This search asks which of 8 crystals of the WC type that contain aluminium reaches a minimum optical phonon frequency of 195.7 cm⁻¹, with a tolerance of 1.0 cm⁻¹. The calculations use PET-OMat-S in UPET and treat the candidates one by one.

Earlier calculations have already provided the volume per atom for every candidate, as shown in the table below.

```
candidate	volume per atom (Å³)
AlRu	14.110
NbAl	17.467
AlPt	15.241
AlCo	12.290
AlAg	16.829
VAl	14.601
AlRh	14.195
AlNi	12.502
```

To choose among the candidates, we rely on earlier results for crystals of the WC type that contain aluminium. In those, a larger volume per atom has mostly been accompanied by a lower minimum optical phonon frequency. The first candidate is AlNi, and the calculation gives a minimum optical phonon frequency of 226.3 cm⁻¹. Since the result is too high, the next candidate should have a larger volume per atom. VAl, at 14.601 Å³, gives 195.2 cm⁻¹. This result, 195.2 cm⁻¹ for VAl, is close enough to 195.7 cm⁻¹, so the search is complete after two runs.